Question: at which biaxial strain in the (0001) plane does the band gap of KZnSb (P-6m2) reach 1.633 eV, within 0.030 eV? Calculations with PBE0 in VASP are used to answer it. The crystal structures were relaxed beforehand with PBEsol. For this search, runs are limited to 0, +1.5, +3 and +4.5 %.

At 0 %, the first calculation yields 1.986 eV. Because the starting setting lies at the edge of the range and its result is too high, the remaining settings all lie on one side. Of these, +1.5 % is run next and yields 1.839 eV. Fitting a straight line to the last two results puts the target near +3.6 %. The run is made at +3 %, the nearest available setting, and gives 1.644 eV. This is within the tolerance of the target, and the search stops after three runs.